The question is at which biaxial strain in the (100) plane the density of PdPt3Si4 (Pm) reaches 10.671 g/cm³, within 0.020 g/cm³, and PBE calculations in SIESTA are used to find it. We can run the calculation at -1.2, 0, +1.2 and +2.4 % and at no other setting.

Starting at −1.2 %, the calculation yields 10.952 g/cm³.

At this point the result is too high. We know that stretching a crystal usually lowers its density, so the search moves to +1.2 %, and that run gives 10.669 g/cm³.

That meets the target within the tolerance, so we can stop here.

Between the runs, an interpolation puts the exact value of 10.671 g/cm³ at roughly +1.18 %.